Which of 9 sheets that contain chlorine has a minimum direct gap of 6.83 eV, within 0.20 eV? To find out, the minimum direct gap is calculated with r2SCAN+D3(BJ) in GPAW, one candidate at a time.

Earlier calculations supply one number per candidate, the mean nearest-neighbour distance:

\begin{tabular}{lrr}
\hline
candidate & form & mean nearest-neighbour distance (Å) \\
\hline
BeCl2 & 3 layers & 2.255 \\
AlCl3 & single layer & 2.324 \\
SbAsI3Cl3 & 2 layers & 2.503 \\
BiTeCl & 2 layers & 2.966 \\
CdCl2 & single layer & 2.640 \\
YCl3 & single layer & 2.640 \\
Mg3ICl5 & single layer & 2.545 \\
MgCl2 & 2 layers & 2.498 \\
BiClO & 2 layers & 2.559 \\
\hline
\end{tabular}

The search is guided by earlier results for sheets that contain chlorine, in which a larger mean nearest-neighbour distance usually came with a smaller minimum direct gap. The search starts with BiTeCl, whose minimum direct gap turns out to be 1.42 eV. That is too low, so the next candidate should have a smaller mean nearest-neighbour distance: AlCl3, at 2.324 Å. It gives 6.28 eV. The value falls short, which calls for a smaller mean nearest-neighbour distance. Next comes BeCl2, with 2.255 Å, and it yields 6.89 eV. After three runs, BeCl2 delivers 6.89 eV, which meets the target of 6.83 eV.